A target volume per atom for GaIn3TeSe3 (P3m1): search over the biaxial strain in the (0001) plane

The biaxial strain in the (0001) plane is sought at which the volume per atom of GaIn3TeSe3 (P3m1) reaches 28.88 Å³, within 0.07 Å³. This is answered by calculations with PET-OMat-S+D3(BJ) in UPET 0.3.1. The runs are limited to -1.2, 0, +1.2 and +2.4 %.

At +2.4 %, a first value of 30.28 Å³ is obtained.

+1.2 % is chosen next. The reason is that the current value is too high and stretching a crystal usually gives it more volume. The run at +1.2 % gives 29.83 Å³.

From a linear estimate, the target is expected near -1.3 %. So -1.2 % is used, as the closest setting. The result is 28.92 Å³.

With this, the tolerance is met after three runs. No further runs are made.

A summary of every run is given in the following table, in the order of calculation.

\begin{tabular}{lr}
\hline
strain (\%) & volume per atom (Å³) \\
\hline
2.4 & 30.28 \\
1.2 & 29.83 \\
-1.2 & 28.92 \\
\hline
\end{tabular}